The question is which of 11 films with (100) faces has an ionisation energy of 7.576 eV, within 0.200 eV. I calculated the ionisation energy one candidate at a time with PBE in Quantum ESPRESSO 7.5. The crystal structures come from a prior PBEsol relaxation.

The table below lists the band gap of every candidate, as known from earlier calculations.

| candidate | crystal structure | film | band gap (eV) |
|---|---|---|---|
| Pb5Te2Se3(100) | C2/m | 12.7 Å | 0.967 |
| ZnGeN2(100) | Pna2_1 | 8.2 Å | 1.204 |
| GeO2(100) | P4_12_12 | 9.9 Å | 3.099 |
| NbCoO4(100) | C2/m | 11.5 Å | 0.155 |
| Sc2GeTe3Se(100) | Imm2 | 8.6 Å | 0.382 |
| Hf2SeO3(100) | – | 10 Å, Se at the surface | 0.854 |
| Al5Sb3As2(100) | I-4m2 | 8.5 Å | 0.700 |
| Al3BiAs2(100) | I-4m2 | 8.3 Å | 0.398 |
| Zr2SO3(100) | – | 10 Å, S at the surface | 1.402 |
| Pb2SeS(100) | Pmn2_1 | 8.6 Å | 1.050 |
| GaPO4(100) | I-4 | 9.9 Å | 3.333 |

For films with (100) faces, earlier results show that those with a larger band gap mostly have a higher ionisation energy, so I used that to guide the choice.

The first run, on Pb5Te2Se3(100), gives 4.780 eV. That is too low. The next candidate has a larger band gap. It is GaPO4(100), at 3.333 eV, and it gives 8.482 eV. The straight line through the last two points hits the target around a band gap of 2.754 eV. GeO2(100) is closest among the rest, with 3.099 eV, and gives 8.309 eV. Since the value is too high, the next choice is Zr2SO3(100), whose band gap is smaller at 1.402 eV. The result is 6.577 eV. So the search ends without a result this time. Given what I've computed and the rule I followed, a band gap between 1.402 eV and 3.099 eV is what I'd need, but there's no untried candidate left in that range. The value that came closest was that of GeO2(100), 8.309 eV, and that was after four runs.